The aim was to find the strain along [001] under uniaxial stress at which the minimum direct gap of ZnGa4CdO8 (F-43m) reached 2.115 eV, within 0.004 eV. This was answered with revPBE+D3(BJ) calculations in CP2K 2026.2. The structures used here came from an earlier relaxation with PBEsol. The set of settings was fixed in advance at 0, +1, +2 and +3 %, so runs could be made at these values only.

The first run, at 0 %, gave 2.201 eV.

With the first run already at the end of the available settings and its result too high, only one side was left to search. The run at +2 % followed and gave 2.146 eV.

The last two runs, joined by a straight line, met the target near +3.1 %. The next run used +3 %, as near as was available, and gave 2.117 eV.

This was within the tolerance, and the search ended after three runs.